Target: band gap of 2.5 eV (tolerance 0.1 eV). Candidates: 11 crystals of two elements. Method: PBEsol+D3(BJ), the unnamed code, one candidate per run. The following table lists the known mean atomic mass of each candidate.

| candidate | structure | mean atomic mass (u) |
|---|---|---|
| Li2S | antifluorite | 15.3 |
| Li2Te | antifluorite | 47.2 |
| Al4C3 | R-3m | 20.6 |
| MoTe2 | P6_3/mmc | 117.0 |
| Li2Se | antifluorite | 31.0 |
| GaSb3 | Fm-3m | 108.8 |
| Li2O | antifluorite | 10.0 |
| K2S | antifluorite | 36.8 |
| Be2C | antifluorite | 10.0 |
| InSb3 | I4/mmm | 120.0 |
| SnO | C2 | 67.4 |

Among crystals of two elements, a higher mean atomic mass has mostly gone with a smaller band gap in earlier results, and the search uses this.

First calculated: InSb3, with a band gap of 0.0 eV. Since the value is below the target, Li2Te is chosen for its lower mean atomic mass (47.2 u). Result: 2.2 eV. Fitting a straight line to the last two points gives a mean atomic mass of about 37.3 u. K2S, at 36.8 u, is the nearest match left. It yields 2.5 eV. This is the crystal being searched for, and the search ends.